The aim is to find the number of layers that brings the electron affinity of Ge2SeS (P2_1/m) to 3.688 eV, to within 0.004 eV. Each run is a calculation with WC in GPAW 26.7.0. The geometries come from an earlier relaxation with rev-vdW-DF2. Calculations are available only at 1, 2, 3 and 4 layers.

At 4 layers, the first calculation gives 3.729 eV.

At the first setting, which lies at the edge of the range, the value was too high. The search continues on the only side left, with 3 layers, and the result is 3.690 eV. That is close enough to the target of 3.688 eV, and the search stops here.